## Band gap of InP (zinc blende) as a function of pressure

InP (zinc blende): vary pressure until the band gap is 1.939 eV (tolerance 0.020 eV). Calculated with r2SCANh using VASP 6.6.1. Geometry from a prior relaxation with PBEsol. Runs are available only at 0, 2, 4 and 6 GPa.

First run at 0 GPa gives 1.601 eV. Result of the first run is below the target. That run already sat at the limit of the range, so the search can only move one way. 2 GPa gives 1.774 eV. Estimate by straight line: 3.9 GPa. Next run at 4 GPa: 1.926 eV. The result is close enough to 1.939 eV. Search ends.

The runs so far are listed below in chronological order.

```
pressure (GPa)  band gap (eV)
0                       1.601
2                       1.774
4                       1.926
```